At which biaxial strain in the (0001) plane does the maximum zone-centre phonon frequency without LO shift of RbLaS2 (R-3m) reach 226.2 cm⁻¹, within 0.9 cm⁻¹? We answer this with PET-OMat-S calculations in UPET 0.3.1. We can only run the calculations at -2, -1, 0, +1 and +2 %.

We start at 0 % and get 234.1 cm⁻¹.

Too high so far. To learn which way to move, we add a run at -2 %, which gives 242.7 cm⁻¹.

From the last two runs, a linear estimate points to +1.8 %. Rounding to the nearest available setting, we run at +2 % and obtain 225.6 cm⁻¹.

The value lies within the tolerance of the target, so no further runs are needed.